Locating the biaxial strain in the (10-10) plane at which ZnO (wurtzite) attains a target mean nearest-neighbour distance

The aim is to find the biaxial strain in the (10-10) plane at which the mean nearest-neighbour distance of ZnO (wurtzite) reaches 1.9642 Å, within 0.0008 Å. This is determined by a series of r2SCAN calculations in the unnamed code. Within this study, a crystal can be evaluated at -3, -2, -1 and 0 % only.

At 0 %, the initial calculation yields 1.9704 Å. The result up to this point is too high. Given that stretching a crystal usually moves its atoms apart, the setting -1 % is examined next. It gives 1.9647 Å. With this result inside the tolerance, the search is complete after two runs.